For FeBr2 (single layer), we searched for the biaxial strain in its plane that brings the film height to 2.883 Å, allowing a deviation of 0.004 Å, using r2SCAN as implemented in VASP. Runs are available at 0, +1, +2 and +3 % and at no other settings.

The first run, at 0 %, gives 2.968 Å. Because the first run was already at a limit of the range and came out too high, the remaining choices all fall on one side. +1 % was next in line and produced 2.939 Å. The linear estimate based on the last two runs is about +2.9 %. Running at +3 %, the nearest setting on offer, gives 2.881 Å. This is within the tolerance of the target value, so the search ends here after three runs.